### Determination of the strain along [001] under uniaxial stress that gives HfTa4C5 (Immm) a prescribed transverse strain

The aim is to establish the strain along [001] under uniaxial stress for which the transverse strain of HfTa4C5 (Immm) lies within 0.02 % of -0.23 %. To this end, runs at several settings were made with r2SCAN in VASP 6.6.1. The available settings are restricted to -1, -0.5, +0.5 and +1 %, and no intermediate values can be computed.

Starting at -0.5 %, one obtains 0.12 %. At this stage the result is too high. It is known that a crystal that is stretched in one direction usually shrinks across it, and the search therefore moves to +1 %, where the value is -0.23 %. This result agrees with the target of -0.23 % within the tolerance, and the search ends after two runs.